Using PBE in GPAW 26.7.0, we vary the biaxial strain in the (0001) plane for Si2GeC (R3m) until its volume per atom comes to 16.6 Å³, within 0.1 Å³. Runs are possible only at the following settings: 0, +1.5, +3 and +4.5 %.

Our first run is at 0 %. It yields 16.2 Å³. The current result is too low. We know that stretching a crystal usually gives it more volume, so we move to +3 %, and the value there is 17.0 Å³. A linear estimate from the last two runs puts the target near +1.5 %. We run at +1.5 %, the closest setting available, and get 16.6 Å³. This meets the target of 16.6 Å³ within the tolerance, so no further runs are needed. In total the search took three runs.